The task is set for CuInS2 (I-42d). At which biaxial strain in the (001) plane does its maximum zone-centre phonon frequency without LO shift come to 320.70 cm⁻¹, within 0.50 cm⁻¹? Calculations with HSE06 in the unnamed plane-wave code are used to answer this. Calculations can be carried out at 0, +1, +2 and +3 %, and at no other settings.

The first run is made at 0 %. It gives 327.37 cm⁻¹. Too high a value was returned by the first run. That run had been made at an extreme setting. For this reason the remaining candidates all lie on one side, and +2 % is taken next. The result is 320.69 cm⁻¹. The tolerance is met, so no further runs are needed.